For Zn2SiSnO6 (R3), we look for the biaxial strain in the (0001) plane at which the strain normal to the plane comes to −0.990 %, within 0.100 %. Each run is a calculation with rigid-ion Morse in LAMMPS. Calculations are available only at the following settings: -2.4, -1.2, +1.2 and +2.4 %.

The first run, at +1.2 %, gives −0.588 %. The value so far is too high. Since a crystal that is stretched in a plane usually gets thinner across it, the next setting should lie on the side this indicates, so we try +2.4 %. It gives −1.046 %. This is within the tolerance of the target, so the search ends here. If we interpolate between the runs, exactly −0.990 % corresponds to about +2.25 %.